# Search among crystals of space group Pmm2 for a chosen mean nearest-neighbour distance

r2SCAN calculations in the unnamed code are used to find, among 12 crystals of space group Pmm2, one with a mean nearest-neighbour distance of 2.5807 Å. A result within 0.0200 Å counts as a match. Candidates are calculated one by one. For all candidates, the mean atomic mass is known in advance. It is listed here.

```
candidate    mean atomic mass (u)
Co2PtRuSi8                  53.22
IrRu11                     108.67
NiPtMo2                    111.42
Ge7Pb                       89.45
SrTi2PbO6                   48.65
SrHf2PbO6                   74.78
Al3In3Sb5As                 92.43
SiGe7                       67.06
Si7Sn                       39.41
MnFeNiPt                    91.14
SrZr2PbO6                   57.33
Ni3Ag3Sn2                   92.14
```

Among crystals of space group Pmm2, those with a higher mean atomic mass mostly have a larger mean nearest-neighbour distance. The search uses this as a guide. The first candidate is IrRu11. Its mean nearest-neighbour distance comes out at 2.6362 Å. Above the target. The search turns to Al3In3Sb5As, whose mean atomic mass is 92.43 u, a lower value. Its result is 2.6798 Å. Al3In3Sb5As did not behave as the rule of thumb expects. Its result went further from the target. So the mean atomic mass alone does not decide. Since the result is too high, we turn to Ge7Pb, which has a lower mean atomic mass (89.45 u). It gives 2.4927 Å. Below the target. The search turns to Ni3Ag3Sn2, whose mean atomic mass is 92.14 u, a higher value. Its result is 2.6539 Å. This is too high. A crystal with a lower mean atomic mass is next: MnFeNiPt, with 91.14 u. It gives 2.5900 Å. That is close enough to 2.5807 Å. This crystal is the one looked for.